Which of 11 crystals of space group R3m has a basal-plane Drude plasma energy of 4.1 eV, within 0.1 eV? Basal-plane Drude plasma energy is calculated for one candidate at a time with r2SCAN in the unnamed code.

Table: Fermi velocity per candidate, from earlier calculations.

```
candidate  mean Fermi velocity (×10⁵ m/s)
TaMoC2                               3.86
ZrNbCN                               6.71
TiTaCN                               6.75
VWC2                                 4.03
RuWN                                 3.53
Ti2SiN                               5.82
VWCS                                 3.64
TiVC                                 2.85
VWPC                                 3.66
V2GaC                                3.26
NbVCS                                3.09
```

In earlier results for crystals of space group R3m, Fermi velocity and basal-plane Drude plasma energy mostly rise together: a higher Fermi velocity means a higher basal-plane Drude plasma energy. This informs which candidate is tried.

For TaMoC2, the first candidate, the calculation gives 4.5 eV. This is too high, so a crystal with a lower Fermi velocity is next: RuWN, with 3.53 ×10⁵ m/s. It gives 4.3 eV. Linear estimate from the last two results: Fermi velocity ≈ 3.20 ×10⁵ m/s. Nearest remaining candidate: V2GaC (3.26 ×10⁵ m/s), result 4.7 eV. With V2GaC, the search moved away from the target, showing that Fermi velocity is not all that counts. Since the value is above the target, TiVC is chosen for its lower Fermi velocity (2.85 ×10⁵ m/s). Result: 4.1 eV. This crystal fits the search, which ends after four runs.